Aim: the pressure that brings the density of ZrC (rock salt) to 6.96 g/cm³, within 0.03 g/cm³. Method: PET-MAD-S 1.6 in UPET. The set of settings I can compute is fixed to 0, 5, 10, 15 and 20 GPa, and no other setting can be checked.

I start at 0 GPa. The result is 6.51 g/cm³.

The last run left the value too low. Given that pressure raises the density, the next setting should be 5 GPa. With it I get 6.66 g/cm³.

I estimate the target at about 15.0 GPa with a straight line through the previous two runs. Running at 15 GPa, the nearest setting, I obtain 6.95 g/cm³.

This is within the tolerance, so I stop here.